The task is to pick, from 10 arsenic-doped crystals, a crystal whose maximum gap near the Fermi level is 0.354 eV, within 0.030 eV. The maximum gap near the Fermi level is computed with PBE+D3(BJ) in GPAW, one candidate after another.

For each candidate we already have the distance to the site's neighbours from earlier calculations:

```json
[
  {"candidate": "Ga4Se3S", "crystal structure": "Pm", "defect": "As-doped, cell of 32 atoms", "mean distance to neighbours (Å)": 2.425},
  {"candidate": "Mo2SeS3", "crystal structure": "P3m1", "defect": "As-doped, cell of 24 atoms", "mean distance to neighbours (Å)": 2.529},
  {"candidate": "Mo2TeS3", "crystal structure": "P3m1", "defect": "As-doped, cell of 24 atoms", "mean distance to neighbours (Å)": 2.580},
  {"candidate": "WTeSe", "crystal structure": "P6_3mc", "defect": "As-doped, cell of 24 atoms", "mean distance to neighbours (Å)": 2.555},
  {"candidate": "Se", "crystal structure": "P3_121", "defect": "As-doped, +3% biaxial strain in the (0001) plane, cell of 27 atoms", "mean distance to neighbours (Å)": 2.463},
  {"candidate": "W4Te3Se5", "crystal structure": "P3m1", "defect": "As-doped, cell of 36 atoms", "mean distance to neighbours (Å)": 2.551},
  {"candidate": "Ga2In2TeSe3", "crystal structure": "P3m1", "defect": "As-doped, cell of 32 atoms", "mean distance to neighbours (Å)": 2.593},
  {"candidate": "WSeS", "crystal structure": "P3m1", "defect": "As-doped, cell of 36 atoms", "mean distance to neighbours (Å)": 2.545},
  {"candidate": "GeSiC2", "crystal structure": "P-6m2", "defect": "As-doped, cell of 36 atoms", "mean distance to neighbours (Å)": 2.281},
  {"candidate": "Ga2CS", "crystal structure": "R3m", "defect": "As-doped, cell of 28 atoms", "mean distance to neighbours (Å)": 2.410}
]
```

Earlier results show that, for arsenic-doped crystals, those with a larger distance to the site's neighbours mostly have a smaller maximum gap near the Fermi level. The choice of candidates follows this. The first candidate is As-doped W4Te3Se5, with a maximum gap near the Fermi level of 0.229 eV. Since the result is too low, I moved to a crystal with a smaller distance to the site's neighbours, namely As-doped Mo2SeS3 (2.529 Å), which gives 0.503 eV. A linear estimate based on the last two results points to a distance to the site's neighbours of around 2.541 Å. I took As-doped WSeS, whose distance to the site's neighbours of 2.545 Å is closest, and got 0.420 eV. To sum up the three runs: the results and the search rule point to a distance to the site's neighbours somewhere between 2.545 Å and 2.551 Å for the crystal we want. Looking through the candidates not yet tried, none has a distance to the site's neighbours in that interval. The best result so far remains 0.420 eV, for As-doped WSeS.